### Searching among crystals of four elements for a prescribed minimum direct gap

Which of 12 crystals of four elements has a minimum direct gap of 0.87 eV, within 0.10 eV? We calculate the minimum direct gap one candidate at a time with LDA in GPAW. The crystal structures were relaxed beforehand with r2SCAN.

The following table gives the known mean atomic mass of every candidate.

\begin{tabular}{lrr}
\hline
candidate & structure & mean atomic mass (u) \\
\hline
ZnCd3Se2S2 & Cm & 78 \\
KYMgH6 & P3m1 & 18 \\
SrAgSBr & P4/nmm & 77 \\
LiV4BiO12 & P-1 & 34 \\
SrCaSn2O6 & P4/mmm & 46 \\
CaGeH2O4 & I-42d & 22 \\
Zn3HgSeS3 & R3m & 71 \\
Y3AgAs2Te2 & P-4m2 & 97 \\
K2TaNbO6 & C2 & 45 \\
HfAl2PbO6 & I-42m & 54 \\
Al2GaInN4 & Pm & 37 \\
NaLi2LaBi2 & P-3m1 & 99 \\
\hline
\end{tabular}

For crystals of four elements, a smaller minimum direct gap has mostly been found together with a higher mean atomic mass, and the selection relies on this. The search begins with Al2GaInN4. Its calculated minimum direct gap is 1.73 eV. Since the value lies above the target, we choose HfAl2PbO6, a crystal with a higher mean atomic mass (54 u). It returns 3.28 eV. The result for HfAl2PbO6 moved away from the target, against the rule of thumb, so mean atomic mass does not account for everything. Since the value lies above the target, we choose NaLi2LaBi2, a crystal with a higher mean atomic mass (99 u). It returns 0.87 eV. The search ends with NaLi2LaBi2, whose result of 0.87 eV matches 0.87 eV after three runs.